At what share of Cu replaced by Ru does the lattice parameter a of Cu (fcc) reach 3.765 Å, within 0.010 Å? This is determined by calculations with PBEsol in the unnamed plane-wave code. Runs may be made at 0, 25, 75 and 100 %. No other settings are possible.

A first run is made at 25 %. It gives 3.633 Å.

As the value is below the target and one run cannot show the direction, the next run is at 100 %. The result is 3.769 Å.

This is within the tolerance, and the search ends here.

By interpolation between the runs, the exact value of 3.765 Å corresponds to about 97.8 %.